The aim was to find the share of Mo replaced by Fe at which the density of Mo (bcc) reached 9.2 g/cm³, within 0.1 g/cm³. Calculations with EAM in LAMMPS were used. Runs were possible only at 0, 25, 50, 75 and 100 %.

The first run, at 0 %, gave 10.2 g/cm³.

Since the opening run sat at the edge of the available settings and came out too high, only one direction was left to search. 25 % followed and returned 9.7 g/cm³.

The last two results, joined by a straight line, pointed to about 50 %. The nearest setting was 50 %, which gave 9.2 g/cm³.

The tolerance was met at this point, and the search for 9.2 g/cm³ was complete.